The task here is to find, among 10 films that contain aluminium, a crystal whose minimum direct gap is 2.31 eV within 0.10 eV. Each candidate is calculated in turn with r2SCAN+D3(BJ)-ATM in the unnamed code. The table below lists the mean nearest-neighbour distance of each candidate, as known from earlier calculations.

| candidate | crystal structure | film | mean nearest-neighbour distance (Å) |
|---|---|---|---|
| AlGa3As2P2(010) | Cm | 3.9 Å | 2.32 |
| Al6As5P(10-10) | P31m | 6.0 Å | 2.41 |
| TaAlO4(001) | C2/m | 12.3 Å | 1.86 |
| AlGaIn4As6(010) | Cm | 18.9 Å | 2.51 |
| AlGaInP3(11-20) | P3m1 | 9.9 Å | 2.37 |
| Sc3AlN4(11-20) | R-3m | 6.2 Å | 2.00 |
| Al2GaInN4(100) | I-4 | 9.1 Å | 1.87 |
| ZnAlPS(11-20) | R3m | 17.2 Å | 2.30 |
| Al2O3(100) | C2/m | 11.6 Å | 1.78 |
| AlCuSe2(110) | I-42d | 10.0 Å | 2.36 |

Earlier results for films that contain aluminium show that those with a larger mean nearest-neighbour distance mostly have a smaller minimum direct gap. We use this to guide the choice among the candidates.

We begin with AlCuSe2(110), whose minimum direct gap comes out at 1.73 eV. The result lies below the target, and we therefore turn to a crystal with a smaller mean nearest-neighbour distance: ZnAlPS(11-20), whose mean nearest-neighbour distance is 2.30 Å. It gives 2.51 eV. Drawing a straight line through the last two results, we expect the target near a mean nearest-neighbour distance of 2.32 Å. The closest remaining candidate is AlGa3As2P2(010) (2.32 Å), which yields 2.33 eV. The value for AlGa3As2P2(010), 2.33 eV, meets the target of 2.31 eV. In total, three runs were needed.